**Finding a crystal with a target effective hole mass among crystals of three elements**

The task is to find an effective hole mass of 4.646 mₑ, within 0.100 mₑ, among 15 crystals of three elements. Candidates are calculated one at a time using PBEsol in VASP. Earlier calculations already provide the band gap for every candidate, listed here.

| candidate | structure | band gap (eV) |
|---|---|---|
| Sc2Sn2O7 | Fd-3m | 2.8 |
| Li4PH | I4_1/a | 1.1 |
| CdPbTe2 | R3m | 0.8 |
| GdGa3O6 | Cm | 2.1 |
| InAlN2 | P4/mmm | 1.3 |
| Na2CrO4 | Cmcm | 2.7 |
| CdPbF4 | P4/mmm | 2.9 |
| Be7HgTe8 | Pm | 1.0 |
| Os4Si3Ge | R3 | 0.4 |
| MgHgS2 | P-4m2 | 1.1 |
| CsGeCl3 | cubic perovskite | 0.6 |
| B4P3N | P6_3mc | 0.6 |
| LiGaSe2 | P-3m1 | 0.6 |
| SrPbF4 | R-3m | 4.5 |
| In3Br2Cl | P-6m2 | 0.9 |

Earlier results for crystals of three elements show that those with a larger band gap mostly have a larger effective hole mass. This guides the choice of candidates. We begin with LiGaSe2, which gives 0.396 mₑ. This is too low, so the next candidate has a larger band gap: SrPbF4, with 4.5 eV. It gives 4.707 mₑ. The result is close enough to 4.646 mₑ, and this crystal completes the search.